I searched 11 point defects in crystals that contain oxygen for one with a change in volume per atom of −3.09 %, allowing 0.20 % either way. The change in volume per atom of each candidate came from a separate r2SCAN+D3(BJ)-ATM calculation in the unnamed plane-wave code.

We already have the distance to the site's neighbours of each candidate from previous calculations. They are:

| candidate | crystal structure | defect | mean distance to neighbours (Å) |
|---|---|---|---|
| BaO | NiAs type | 2.78% Br | 3.0487 |
| TiO2 | Pnma | Se-doped, cell of 24 atoms | 2.4562 |
| YAlO3 | Pnma | Zn-doped, cell of 40 atoms | 2.0068 |
| TiSn3O8 | C222 | 11.1% Sb | 2.0214 |
| InGaZnO4 | R3m | B-doped, cell of 28 atoms | 1.7619 |
| RuO2 | P4_2/mnm | Ge-doped, cell of 24 atoms | 1.9105 |
| Cu4O3 | I4_1/amd | P-doped, cell of 28 atoms | 2.1036 |
| ZnAl2O4 | spinel | Cd-doped, cell of 56 atoms | 2.0755 |
| TiZnO3 | R-3 | Hg-doped, cell of 40 atoms | 2.3142 |
| CdSnO3 | Pnma | 25% Bi | 2.1946 |
| Ge2SnO6 | C2 | Ta-doped, cell of 36 atoms | 1.8477 |

Earlier results for point defects in crystals that contain oxygen show that those with a larger distance to the site's neighbours mostly have a larger change in volume per atom. That gives a sensible way to choose which candidate to try.

1. The search begins with Cd-doped ZnAl2O4. Its change in volume per atom is 1.43 %.
2. This is more than the target, which points toward a smaller distance to the site's neighbours. B-doped InGaZnO4, with 1.7619 Å, gives −3.01 %.

This crystal is the answer, since its result is within the tolerance of the target.